The question in this part is which of 11 crystals that contain germanium has a minimum direct gap of 0.57 eV, within 0.08 eV, where the minimum direct gap is calculated for one candidate at a time with optB86b-vdW in VASP.

Earlier calculations provide the formation energy of all the candidates, and these values are collected in the following table.

| candidate | structure | formation energy (eV/atom) |
|---|---|---|
| Ba2HfGeO6 | P4/mmm | -3.035 |
| MgGeAs2 | I-42d | -0.256 |
| GeBi2Te4 | R-3m | -0.202 |
| Li2GeN2 | I4/mmm | -0.229 |
| Ge2As2O | Cmc2_1 | -0.394 |
| ZrGeO4 | P-4m2 | -2.528 |
| TiGeO3 | cubic perovskite | -2.237 |
| Hf2SiGeO8 | Cmm2 | -2.947 |
| Zr2SiGeO8 | Cmm2 | -2.873 |
| SiGe | Imm2 | 0.025 |
| Ge4TeSeS2 | Pm | -0.284 |

The choice of candidates was guided by earlier results for crystals that contain germanium, which show that those with a higher formation energy mostly have a smaller minimum direct gap.

I started with Hf2SiGeO8, and its minimum direct gap comes out as 2.63 eV. Since the result is too high, I chose a crystal with a higher formation energy next, namely GeBi2Te4 (-0.202 eV/atom), and it gives 0.52 eV. This meets the target of 0.57 eV within the tolerance, so the search ends with this crystal after two runs.